## Finding the pressure that gives HfSi2GeO8 (P3m1) a chosen lattice parameter a

Goal of this search: a lattice parameter a of 5.585 Å for HfSi2GeO8 (P3m1), with a tolerance of 0.004 Å. The setting varied is pressure. Calculations use PBE in GPAW 26.7.0. For this search, the available settings are 0, 1.5, 3 and 4.5 GPa. Values in between cannot be calculated.

The first run, at 0 GPa, gives 5.638 Å. We know that pressure usually shortens the lattice parameters. The current value is too high. This points to 1.5 GPa as the next setting. The result is 5.610 Å. A straight line through the last two runs reaches the target near 2.8 GPa. The closest available setting is 3 GPa. It gives 5.584 Å. This is within the tolerance. The search ends.